### Search of crystals that contain germanium for a wanted volume per atom

To find a crystal among 12 crystals that contain germanium with a volume per atom of 14.117 Å³ (within 0.600 Å³), I calculated candidates one at a time using WC in SIESTA 5.4.2. Below is the mean atomic mass of each candidate, which is known in advance.

| candidate | mean atomic mass (u) |
|---|---|
| ZnCdGeO4 (Imma) | 45 |
| BaGeF6 (R-3m) | 40 |
| Zn2Ge (antifluorite) | 68 |
| SiGe (P-6m2) | 50 |
| KNaGeAs2 (Ima2) | 57 |
| Mg2ZnGeO4 (R3m) | 31 |
| Co2Ni2Si3Ge (Pm) | 49 |
| Pd4SiGe3 (Pm) | 84 |
| Ge3Se2O4 (C2) | 49 |
| ZnGeH6 (R-3) | 18 |
| SiGe2Sn (R3m) | 73 |
| ZnGeAs2 (I-42d) | 72 |

To pick the next candidate, it helps that earlier results for crystals that contain germanium show the volume per atom mostly rising with the mean atomic mass: a higher mean atomic mass tends to mean a larger volume per atom.

1. First up is SiGe2Sn, which gives 25.380 Å³.
2. To bring the value down, Mg2ZnGeO4 is next, as its mean atomic mass is lower (31 u). The result is 10.492 Å³.
3. From a linear estimate, the target should be near a mean atomic mass of 41 u. Among the remaining crystals, BaGeF6 (40 u) is closest and gives 13.838 Å³.

It falls within the tolerance, so the crystal has been found.